MACE-MPA-0 calculations in MACE locate the strain along [100] under uniaxial stress that gives HfNbO4 (P-4m2) a mean nearest-neighbour distance of 2.045 Å, within 0.001 Å. The setup permits calculations at -4.5, -3, -1.5 and 0 % and at no other settings.

We start at -4.5 % and obtain 2.043 Å. The current result is too low, and stretching a crystal usually moves its atoms apart. The search therefore tries -3 % next and obtains 2.048 Å. The available settings do not include one that hits the target. Settings -4.5 % and -3 % are adjacent and their results enclose 2.045 Å, but both miss the tolerance. Setting -4.5 % gives the closer value, 2.043 Å. A straight line through the two results crosses the target at about -3.9 %.